**A search by density among crystals that contain bismuth**

Which of 12 crystals that contain bismuth has a density of 8.41 g/cm³, within 0.20 g/cm³? We calculate the density with PBE in VASP 6.6.1, one candidate at a time. We start from the mean atomic mass of each candidate, which the table gives:

| candidate | structure | mean atomic mass (u) |
|---|---|---|
| InBi | P4/nmm | 161.9 |
| Zn5BiO | P4 | 78.8 |
| Zr6BiC2 | P4/mmm | 86.7 |
| Al3BiO3 | P31m | 48.3 |
| MoBi | zinc blende | 152.5 |
| AgBi | rock salt | 158.4 |
| BiCl6 | R-3 | 60.2 |
| GaBiTe2Se | P-6m2 | 122.6 |
| ReBi2 | Pnnm | 201.4 |
| BiTe | P4mm | 168.3 |
| Al3BiO3 | R3m | 48.3 |
| B4Bi3P | I-42m | 87.6 |

Among crystals that contain bismuth, a higher mean atomic mass mostly goes with a higher density, as earlier results show. The search uses this to choose its candidates.

1. We begin with BiCl6 and obtain 2.89 g/cm³.
2. This is too low, so the next candidate has a higher mean atomic mass: BiTe, with 168.3 u. It gives 8.52 g/cm³.

This value meets the target of 8.41 g/cm³, so the search has found its crystal.